Tuning the volume per atom of GaInSb2 (P3m1) by pressure

Target: a volume per atom of 32.13 Å³ for GaInSb2 (P3m1), within 0.10 Å³. Setting: pressure. Method: PET-OMat-S in UPET 0.3.1. Calculations are available only at 0, 0.5, 1 and 2 GPa.

Run one uses 0 GPa and gives 33.36 Å³. Because pressure lowers the volume per atom, a result that is too high points to 1 GPa. That setting gives 32.56 Å³.

A straight line through the last two points meets the target near 1.54 GPa. We take 2 GPa, the nearest setting, which gives 31.83 Å³. Between the neighbouring settings 1 GPa and 2 GPa, the result passes through the target of 32.13 Å³. Neither setting is within the tolerance. The nearest result is 31.83 Å³ at 2 GPa. By linear interpolation, the target would be reached at about 1.59 GPa.